Using Quantum ESPRESSO 7.5 with PBEsol, we search for the thickness of a film with (110) faces that brings the surface energy of TiZn (CsCl type) to 2.107 J/m² within 0.006 J/m². Calculations are available only at 4.4, 6.6, 8.8 and 10.9 Å.

A first calculation at 4.4 Å yields 1.969 J/m². The opening run at an extreme setting came out too low, which leaves settings on one side only. At 8.8 Å, the value is 2.111 J/m². This meets the target of 2.107 J/m² within tolerance, ending the search after two runs.